This search concerns NaBr (rock salt): which share of Na replaced by Li brings its volume per atom to 24.6 Å³, within 0.3 Å³? Each run is a calculation with PET-OMAD-S in UPET. The available settings are limited to 0, 25, 50, 75 and 100 %, and no runs can be made at other values.

A first run is made at 75 %. It gives 21.6 Å³.

This is too low. One run does not show which direction to take, so a second run is made at 100 %. It gives 19.8 Å³.

The last two runs, joined by a straight line, point to about 33 %. At 25 %, the nearest setting available, the result is 24.7 Å³.

This agrees with the target of 24.6 Å³ within the tolerance. The search stops.

The runs described above are tabulated here in chronological order.

```
share replaced (%),volume per atom (Å³)
75,21.6
100,19.8
25,24.7
```